**Screening crystals of space group P3m1 for a target longitudinal speed of sound**

Among 9 crystals of space group P3m1, one with a longitudinal speed of sound of 4.0 km/s, within 0.2 km/s, was sought. Candidates were calculated one after another with GFN1-xTB, using tblite. Values of volume per atom from earlier calculations were available for all candidates and are given below.

| candidate | volume per atom (Å³) |
|---|---|
| SiC2 | 9.434 |
| Ga3As2P | 23.478 |
| GaAlP2 | 21.922 |
| GeSn | 28.516 |
| AlGaInP3 | 23.193 |
| GeSiC2 | 11.800 |
| AlGaIn2P4 | 24.009 |
| Si2Ge3Sn | 24.712 |
| Ge5Sn7 | 29.632 |

The search was guided by a trend seen earlier for crystals of space group P3m1: where the volume per atom was larger, the longitudinal speed of sound was mostly lower.

1. The calculation for GeSiC2, the starting candidate, gave 8.9 km/s.
2. A candidate with a larger volume per atom was needed because the result was too high. AlGaIn2P4, with 24.009 Å³, gave 5.3 km/s.
3. Drawing a straight line through the previous two results pointed to a volume per atom of about 28.418 Å³. Among those left, GeSn (28.516 Å³) was closest. Its result was 3.7 km/s.
4. Too low. The search moved to a smaller volume per atom and chose Si2Ge3Sn, at 24.712 Å³, which gave 5.0 km/s.

The search stopped at this point. Its guiding rule, applied to the results obtained so far, pointed to a volume per atom between 24.712 Å³ and 28.516 Å³. No untried candidate had a volume per atom in that interval. The nearest value found was 3.7 km/s, for GeSn.